### Matching a desired Young's modulus within a set of crystals of space group Immm

Among 11 crystals of space group Immm, I looked for one with a Young's modulus of 71.4 GPa within 8.0 GPa, calculating the Young's modulus with PBEsol in VASP 6.6.1 for one candidate at a time. Table 1 lists the volume per atom of each candidate, taken from earlier calculations.

| candidate | volume per atom (Å³) |
|---|---|
| K2TiO3 | 13.4 |
| Mg6SiGe2 | 21.3 |
| HfSiGe2O8 | 9.8 |
| Al2InN3 | 9.8 |
| Li2TiO3 | 8.5 |
| Sc2TaNbO8 | 11.8 |
| Ca2MgPd2 | 22.1 |
| Mg3Zn2Se5 | 19.5 |
| AgW3 | 15.9 |
| Na2TiO3 | 10.6 |
| Sc3In2N5 | 11.8 |

I chose candidates using a trend seen in earlier results for crystals of space group Immm: those with a larger volume per atom mostly have a lower Young's modulus. My first calculation was for Na2TiO3, giving 197.2 GPa. With the result too high, I selected AgW3, which has a larger volume per atom of 15.9 Å³. It yielded 243.5 GPa. With AgW3, the value went the wrong way, despite the rule of thumb. I conclude that the volume per atom is not all that counts, and I continued with the remaining candidates. With the result too high, I selected Ca2MgPd2, which has a larger volume per atom of 22.1 Å³. It yielded 69.3 GPa. With this result inside the tolerance, I identified this crystal as the one sought.